## SnO2 (rutile): finding the thickness of a film with (100) faces that gives a target band gap

To find the thickness of a film with (100) faces at which SnO2 (rutile) has a band gap of 0.9 eV, within 0.1 eV, a series of PW91 calculations was run in SIESTA 5.4.2. Only the settings 4.8, 7.2, 9.6 and 12 Å were available for the runs.

Starting from 4.8 Å, the first result is 1.4 eV. The opening run sat at one end of the available settings, and the value it produced was too high. The remaining candidates all lie on one side, so 7.2 Å comes next. Its result is 1.2 eV. The result moved toward the target without reaching it, and we continue to 12 Å, which yields 0.9 eV. The value is close enough to the target, and the search ends after three runs.